Task: find the pressure at which the mean nearest-neighbour distance of WMo2N3 (P6_3/mmc) reaches 2.1492 Å, within 0.0006 Å. Each run calculates the mean nearest-neighbour distance with PBEsol in Quantum ESPRESSO. The available settings are 0, 2.5, 5 and 7.5 GPa. Runs at other settings are not possible.

The search starts at 0 GPa with a result of 2.1576 Å. The value is too high, and pressure usually brings the atoms closer together. The next setting is therefore 5 GPa, with a result of 2.1494 Å. With this result inside the tolerance, the search for 2.1492 Å is complete.